## Worked example: searching crystals that contain hafnium for a given band gap

Among 11 crystals that contain hafnium, we search for one with a band gap of 1.8 eV within 0.2 eV, calculating each candidate separately with MS2 in GPAW. Earlier calculations give the following values of mean nearest-neighbour distance for the candidates.

| candidate | mean nearest-neighbour distance (Å) |
|---|---|
| Hf3CN2 (P-3m1) | 2.27 |
| HfPtSi (half-Heusler) | 2.62 |
| HfTeF2 (P4/mmm) | 2.24 |
| HfCo (CsCl type) | 2.72 |
| CaHfN2 (P4/nmm) | 2.12 |
| CaHfO3 (cubic perovskite) | 2.21 |
| HfSnO3 (cubic perovskite) | 2.23 |
| HfRhAs (half-Heusler) | 2.61 |
| HfO2 (I4_1/amd) | 2.06 |
| HfC (NiAs type) | 2.36 |
| HfGaAu (half-Heusler) | 2.68 |

Earlier results for crystals that contain hafnium show that those with a larger mean nearest-neighbour distance mostly have a smaller band gap. This guides the choice of the next candidate. For HfO2, the first candidate, the result is 4.7 eV. To bring the value down, HfC is calculated (mean nearest-neighbour distance 2.36 Å, larger): 0.0 eV. From a linear estimate, the target corresponds to a mean nearest-neighbour distance near 2.25 Å. The closest remaining crystal is HfTeF2, at 2.24 Å, and its result is 0.2 eV. As the value falls short of the target, the next candidate should have a smaller mean nearest-neighbour distance. This is CaHfO3, at 2.21 Å, which gives 4.0 eV. To bring the result down, the search picks a crystal with a larger mean nearest-neighbour distance: HfSnO3 (2.23 Å). It gives 1.7 eV. With this crystal the search ends after five runs.